Finding a wanted band gap among crystals that contain nitrogen

We search 12 crystals that contain nitrogen for one with a band gap of 0.7 eV to within 0.1 eV, running MGGAC calculations in VASP one candidate at a time. We took structures that had already been relaxed with HSE06. We already have the mean atomic mass for all candidates, as listed below.

\begin{tabular}{lrr}
\hline
candidate & structure & mean atomic mass (u) \\
\hline
YSc2InN4 & P4mm & 44 \\
Cu3N & ReO3 type & 51 \\
LaSc3InN5 & Imm2 & 46 \\
Al3Si5N9O & Pbcm & 20 \\
SrN6 & Fddd & 25 \\
Si5SnN8 & Pm & 27 \\
ScAlN2 & P4/mmm & 25 \\
Sc2GaInN4 & P4mm & 41 \\
Lu3Si5N9O & Pbcm & 45 \\
Sc2AlInN4 & P4mm & 36 \\
YSc3InN5 & Imm2 & 41 \\
Sc3GaInN5 & Imm2 & 39 \\
\hline
\end{tabular}

In earlier results for crystals that contain nitrogen, mean atomic mass and band gap mostly move in opposite directions: a higher mean atomic mass tends to mean a smaller band gap.

The search begins with Cu3N, which gives 0.3 eV.

That is too low, so the next candidate should have a lower mean atomic mass: LaSc3InN5, with 46 u. It gives 0.7 eV.

With this result within the tolerance, we have found our crystal after two runs in total.